## MgHf2O5 (Cmcm): determination of the pressure that yields a specified minimum direct gap

At which pressure does MgHf2O5 (Cmcm) attain a minimum direct gap of 4.92 eV, within 0.01 eV? The question was addressed by a series of PBEsol calculations in VASP 6.6.1. The runs are restricted to the settings 0, 2.5, 5 and 7.5 GPa.

At 0 GPa, the first calculation yielded 4.84 eV. A value that was too low was obtained with the first run, which used an extreme setting. Settings on one side only are left to be tried. 5 GPa was run next and yielded 4.92 eV. This is within the tolerance of the target, and the search was ended after two runs.